# Target volume per atom for WMoTe2SeS (Pmn2_1): search over biaxial strain in the (010) plane

We search for the biaxial strain in the (010) plane that brings the volume per atom of WMoTe2SeS (Pmn2_1) to 21.54 Å³, allowing 0.08 Å³, using PBE+D3(BJ) in GPAW. The available runs cover 0, +1.2, +2.4 and +3.6 % and no other settings.

We start at 0 % and obtain 21.33 Å³. Setting +1.2 % is tried next and gives 21.72 Å³. The choice follows from the last result being too low, since stretching a crystal usually gives it more volume. Between the neighbouring settings 0 % and +1.2 %, the result passes 21.54 Å³, but neither setting lands within the tolerance. The best available is +1.2 %, which gives 21.72 Å³. Interpolating linearly between the two results gives an estimate of about +0.6 %.